**Which biaxial strain in the (0001) plane gives SiS2 (CdI2 type) the right volume per atom**

The question here is at which biaxial strain in the (0001) plane the volume per atom of SiS2 (CdI2 type) reaches 18.1 Å³, within 0.1 Å³. We'll answer it with HSE06+D3 calculations in VASP. Keep in mind that the choices are -1.5, 0, +1.5 and +3 %. We can't do a run at any other setting.

The first run, at 0 %, gives 18.3 Å³. So far the result is too high. The physics helps here: stretching a crystal usually gives it more volume. Following that, we pick -1.5 %, which comes out at 17.8 Å³. Neither -1.5 % nor 0 % gets within the tolerance of the target, even though 18.1 Å³ falls between their results and there is no setting in between. Of the two, 0 % comes closest, at 18.3 Å³. Drawing a line between them, we'd expect to reach the target near -0.6 %.